Locating a crystal with a specified ionisation energy among films that contain nitrogen

The question was which of 12 films that contain nitrogen had an ionisation energy of 3.46 eV, within 0.10 eV. The ionisation energy was calculated for one candidate at a time with r2SCAN in GPAW. Before these calculations, the structures had been relaxed using PBEsol.

For each candidate, the band gap from earlier calculations is collected in the table below.

| candidate | crystal structure | film | band gap (eV) |
|---|---|---|---|
| YSc2N3(010) | Immm | 6.9 Å | 0.56 |
| Ga2PN(11-20) | P3m1 | 7.0 Å | 1.47 |
| GaN(110) | zinc blende | 6.4 Å | 2.10 |
| Li3N(10-10) | P6/mmm | 15.6 Å | 1.20 |
| AlN(10-10) | wurtzite | 16.2 Å | 3.29 |
| GaInAsN(11-20) | P3m1 | 7.5 Å | 0.88 |
| YScN2(110) | P4/mmm | 11.7 Å | 0.39 |
| Ga3AlN4(010) | Cm | 4.7 Å | 1.92 |
| AlGaAsN(11-20) | P3m1 | 5.4 Å | 0.84 |
| InN(110) | zinc blende | 7.1 Å | 0.81 |
| Al2GaP2N(100) | Imm2 | 9.0 Å | 1.20 |
| YN(001) | – | 7 Å, Y at the surface | 0.71 |

Previous results for films that contain nitrogen indicated that the band gap and the ionisation energy mostly rose together, with a larger band gap usually meaning a higher ionisation energy. This informed the selection. The search began with AlGaAsN(11-20), which gave 5.29 eV. The result was too high. A candidate with a smaller band gap was therefore chosen, YScN2(110) at 0.39 eV, and it gave 3.29 eV. The last two results, joined by a straight line, pointed to a band gap of about 0.43 eV. The nearest remaining candidate, YSc2N3(010) with 0.56 eV, gave 3.44 eV. With this result the crystal being looked for had been found, after three runs.